The aim is the strain along [010] under uniaxial stress at which Na5In3O4 (Pmm2) has a volume per atom of 18.749 Å³, within 0.007 Å³. Runs with PBE in VASP are used to find it. Runs are available only at -1, -0.5, 0, +0.5 and +1 %.

A first calculation at +0.5 % yields 18.783 Å³.

So far the value was too high. The next setting, -0.5 %, lies on the side indicated by the fact that stretching a crystal usually gives it more volume. Its result was 18.715 Å³.

A linear estimate points to roughly 0.00 %, so the next run is at the nearest setting, 0 %. It gives 18.747 Å³.

This meets the target of 18.749 Å³ within the tolerance, and the search stops after three runs.